Finding the biaxial strain in the (0001) plane that gives InAg5AsO6 (P312) a target density

Calculations with SevenNet-0, done in SevenNet, are used to find the biaxial strain in the (0001) plane at which the density of InAg5AsO6 (P312) comes to 7.44 g/cm³, within a tolerance of 0.01 g/cm³. For reference, the available settings are 0, +0.5, +1 and +1.5 %, and no others.

At 0 %, the first calculation yields 7.57 g/cm³. The value so far is too high. Since stretching a crystal usually lowers its density, the next run moves to +0.5 %, which gives 7.52 g/cm³. A straight line through the last two runs reaches the target at about +1.30 %. The nearest available setting is +1.5 %, which gives 7.44 g/cm³. That is close enough to the target of 7.44 g/cm³, and the search stops here.

Below, the runs described in this text are set out in the order they were done.

<table>
<tr><th>strain (%)</th><th>density (g/cm³)</th></tr>
<tr><td>0</td><td>7.57</td></tr>
<tr><td>0.5</td><td>7.52</td></tr>
<tr><td>1.5</td><td>7.44</td></tr>
</table>